Setting the mean nearest-neighbour distance of NaBeSb (P6_3/mmc) by biaxial strain in the (0001) plane

Calculations with PBEsol in VASP were run to find the biaxial strain in the (0001) plane that brings the mean nearest-neighbour distance of NaBeSb (P6_3/mmc) to 2.666 Å, within 0.002 Å. Only the following settings are available for the runs: -2.4, -1.6, -0.8 and 0 %.

A first run at 0 % results in 2.698 Å.

Because stretching a crystal usually moves its atoms apart, a value that is too high calls for a move toward -1.6 %. The run there gives 2.667 Å.

Since the result falls within the tolerance of the target, the search ends.